### Searching crystals of space group Fd-3m that contain oxygen for a target band gap

This search covers 9 crystals of space group Fd-3m that contain oxygen. The goal is a band gap of 3.54 eV within 0.10 eV, and candidates are calculated one after another using HSEsol in VASP. Keep in mind that the geometries come from an earlier relaxation with PBEsol.

The mean atomic mass is already known for every candidate and is listed below.

| candidate | mean atomic mass (u) |
|---|---|
| Ta2Cd2O7 | 63.5 |
| SnO2 | 50.2 |
| Ta2Mn2O7 | 53.1 |
| Sc2Sn2O7 | 39.9 |
| GeO2 | 34.9 |
| CO2 | 14.7 |
| Ta2Pb2O7 | 80.8 |
| RbAlO2 | 36.1 |
| SiO2 | 20.0 |

In earlier results for crystals of space group Fd-3m that contain oxygen, candidates with a higher mean atomic mass mostly showed a smaller band gap. That trend guides the selection here.

The calculation for Ta2Pb2O7, our first candidate, returns 2.50 eV. The result falls short, so we pick Ta2Cd2O7, with a lower mean atomic mass of 63.5 u. Its result is 3.52 eV. This is close enough to the target, and the search among the candidates ends here after two runs.